We calculate the formation energy of 14 crystals that contain tantalum one after another, with MACE-MPA-0 in MACE, until one lands within 0.1000 eV/atom of -0.8463 eV/atom.

From earlier calculations, the candidates have the following mean nearest-neighbour distances:

| candidate | mean nearest-neighbour distance (Å) |
|---|---|
| Na3TaNb2O9 (P-3m1) | 2.1603 |
| HfTiTaO6 (Imm2) | 2.1288 |
| Ta5Co11 (P4mm) | 2.5798 |
| TaCuO3 (R-3c) | 2.0212 |
| TiTaMo2 (P2/m) | 2.7147 |
| Ta2NbVC3 (R3m) | 2.1639 |
| TaVC (P-3m1) | 2.1145 |
| RbKTa2O6 (Amm2) | 2.1476 |
| TaCo6W (P-6m2) | 2.4975 |
| BaSrHfTaO6 (F-43m) | 2.2244 |
| Y3TaO7 (C222_1) | 2.1110 |
| TaReW (Amm2) | 2.7505 |
| TaAl3Ru2 (P4mm) | 2.5949 |
| Li3Ta (Cu3Au type) | 2.8758 |

Earlier results for crystals that contain tantalum show a trend: the mean nearest-neighbour distances and formation energies mostly rise together. This trend steers the choice of the next candidate.

The search begins with Y3TaO7, whose formation energy is -3.5643 eV/atom. The result stays under the target. The next candidate, TiTaMo2, has a larger mean nearest-neighbour distance (2.7147 Å) and gives -0.0913 eV/atom. A linear estimate points to a mean nearest-neighbour distance of roughly 2.5835 Å. The closest remaining candidate is Ta5Co11, with 2.5798 Å. It yields -0.1203 eV/atom. The value is too high. Next comes TaCo6W, with a smaller mean nearest-neighbour distance of 2.4975 Å, and it gives -0.1437 eV/atom. That is too high, so the next candidate has a smaller mean nearest-neighbour distance: BaSrHfTaO6, at 2.2244 Å. It gives -3.2478 eV/atom. After five runs, no candidate remains in the expected range. Judging by the results and the rule behind the search, the wanted crystal should have a mean nearest-neighbour distance between 2.2244 Å and 2.4975 Å. No untried crystal lies there. The closest result comes from TaCo6W, with -0.1437 eV/atom.